# Searching crystals of three elements for a chosen shear modulus

To find which of 13 crystals of three elements reached a shear modulus of 32.07 GPa, within 0.70 GPa, candidates were calculated singly with Stillinger-Weber in LAMMPS 22 Jul 2025.

Previous calculations supplied the starting point, namely the mean nearest-neighbour distance of each candidate, listed here.

```
candidate,structure,mean nearest-neighbour distance (Å)
Cd4HgTe5,P3m1,2.80
Hg4Te3Se,R3m,2.73
Zn5Cd2Te7,R3m,2.66
Cd5Te4Se,I-4m2,2.76
Cd4HgS5,P6_3mc,2.53
Hg7Se2S5,I-4m2,2.55
Zn5Te2Se3,Imm2,2.50
ZnCd7Te8,P3m1,2.77
HgCdSe2,P3m1,2.62
ZnCd4S5,Imm2,2.46
CdHg2Se3,Cmc2_1,2.62
CdHg3S4,P-43m,2.53
Zn2HgS3,I-4m2,2.38
```

Earlier results for crystals of three elements showed that those with a larger mean nearest-neighbour distance mostly had a lower shear modulus, and this guided the choice. The calculation for Cd5Te4Se, the first candidate, gave 21.51 GPa. That was too low, so the next candidate had a smaller mean nearest-neighbour distance: Hg7Se2S5, with 2.55 Å. It gave 22.44 GPa. Too low, and the search moved to a smaller mean nearest-neighbour distance, choosing ZnCd4S5 (2.46 Å), which gave 37.10 GPa. The last two points, on a straight line, placed the target at a mean nearest-neighbour distance of about 2.49 Å. Among those left, Zn5Te2Se3 with 2.50 Å came closest. Its result was 31.88 GPa. With that result, the search had found its crystal after four runs.